We look for a crystal with a minimum direct gap of 2.287 eV, within 0.100 eV, among 10 crystals that contain gold. Candidates are calculated one at a time with PBE0@PBE, using GPAW. All calculations used structures that had been relaxed beforehand with PBE. The table below lists the mean atomic mass of each candidate, which is already known.

```
candidate,structure,mean atomic mass (u)
AuBS2,I-42d,68.0
NaAuF4,I4/mcm,49.3
YTl2AuCl6,Fm-3m,90.7
TaAu3Se3S,R3m,130.1
Cs2Au2I3Cl3,Fmm2,114.7
Rb2YAuCl6,Fm-3m,67.0
KAuC2N2,R-3,48.0
RbAuC2N2,R-3,55.7
CsAuC2N2,R-3,63.7
Au2BrCl,I4_1md,127.3
```

Among crystals that contain gold, a higher mean atomic mass has mostly gone together with a smaller minimum direct gap in earlier results, and the search uses this to choose the next candidate.

A first calculation for YTl2AuCl6 gives a minimum direct gap of 4.538 eV. This is too high, so the next candidate has a higher mean atomic mass: TaAu3Se3S, whose mean atomic mass is 130.1 u. It gives 2.336 eV. With this result, the search for a crystal near 2.287 eV is complete.